The question here is the biaxial strain in the (0001) plane at which the density of TaNbCN (P-6m2) comes to 11.36 g/cm³, within 0.04 g/cm³. It is answered by calculations with PET-MAD-S 1.6 in UPET. Calculations can be done at -2, -1, 0, +1 and +2 % and at no other setting.

A first calculation at 0 % yields 11.09 g/cm³. It is known that stretching a crystal usually lowers its density. With the current value too low, the search continues at −2 %, which yields 11.44 g/cm³. The target lies between the results at −2 % and 0 %, so the next run is at −1 %, between them. It gives 11.26 g/cm³. The search ends without a setting within the tolerance. Between −2 % and −1 %, which are adjacent, the result crosses 11.36 g/cm³, and −2 % comes closest with 11.44 g/cm³. Interpolating linearly between them gives roughly −1.6 %.

The table below lists every run described above, in the order in which it was made.

| strain (%) | density (g/cm³) |
|---|---|
| 0 | 11.09 |
| −2 | 11.44 |
| −1 | 11.26 |